Which of 12 crystals that contain molybdenum has a formation energy of −0.4723 eV/atom, within 0.0400 eV/atom? We calculate the formation energy one candidate at a time with rVV10 in the unnamed code.

The table below lists the mean nearest-neighbour distance for each candidate, as known from earlier calculations.

| candidate | structure | mean nearest-neighbour distance (Å) |
|---|---|---|
| NbMoS4 | C2/m | 2.453 |
| MoTeO6 | P2_1/m | 1.846 |
| WMo3Se4S4 | Cm | 2.477 |
| Zr2MoSnTe8 | P2/m | 2.871 |
| VMoO5 | P4/n | 1.740 |
| ZrVMo2Se8 | P-3m1 | 2.607 |
| NbMo3Te6Se2 | Imm2 | 2.713 |
| VMo3S8 | Pm | 2.415 |
| W2Mo2TeSe7 | Cm | 2.585 |
| WMo3S8 | Imm2 | 2.435 |
| MoTe2 | R3m | 2.765 |
| WMo3Te6Se2 | Imm2 | 2.702 |

Among crystals that contain molybdenum, a larger mean nearest-neighbour distance has mostly gone with a higher formation energy in earlier results, and the search uses this as a guide.

The first candidate is MoTeO6, with a formation energy of −1.3158 eV/atom.

Since the result falls short, the next pick has a larger mean nearest-neighbour distance: VMo3S8 at 2.415 Å, yielding −0.8318 eV/atom.

The linear estimate from the last two results is a mean nearest-neighbour distance of about 2.838 Å. Zr2MoSnTe8, with 2.871 Å, is nearest among those left and gives −0.4158 eV/atom.

A linear estimate based on the last two results gives a mean nearest-neighbour distance of about 2.809 Å. Of the remaining crystals, MoTe2 is closest at 2.765 Å, and its result is −0.1767 eV/atom.

The result of MoTe2 moved away from the target, against the rule of thumb, so mean nearest-neighbour distance is not all that counts. The search continues. With the result too high, we turn to W2Mo2TeSe7, which has a smaller mean nearest-neighbour distance (2.585 Å). Result: −0.4630 eV/atom.

Here the search ends, since this is the crystal that was looked for.